It is to be found which of 9 crystals of space group Cmc2_1 reaches a band gap of 2.614 eV to within 0.200 eV. For this, LAK calculations in VASP are run on one candidate at a time. Relaxation of the crystal structures was carried out earlier with r2SCAN.

For all candidates, the mean atomic mass is known in advance. The values are given in the following table.

| candidate | mean atomic mass (u) |
|---|---|
| Li2GeO3 | 22.42 |
| Mg3Ti2O7 | 23.39 |
| Pd3PtGe4 | 100.61 |
| WAs2 | 111.23 |
| Zn2CdS3 | 56.56 |
| Zn2CdSe3 | 80.01 |
| MoP2 | 52.63 |
| Mg3Hf2O7 | 45.16 |
| Mg3Zr2O7 | 30.61 |

Among crystals of space group Cmc2_1, a higher mean atomic mass has mostly been found together with a smaller band gap in earlier results. The choice of the next candidate is guided by this.

A first calculation was made for Mg3Hf2O7, giving 5.507 eV.

Since the result was too high, Zn2CdSe3 was chosen next for its higher mean atomic mass of 80.01 u. A value of 1.988 eV was obtained.

The value is too low. The search moves to a lower mean atomic mass. For Zn2CdS3, with 56.56 u, the result is 2.697 eV.

This crystal is therefore taken to be the one sought, and the search is concluded after three runs.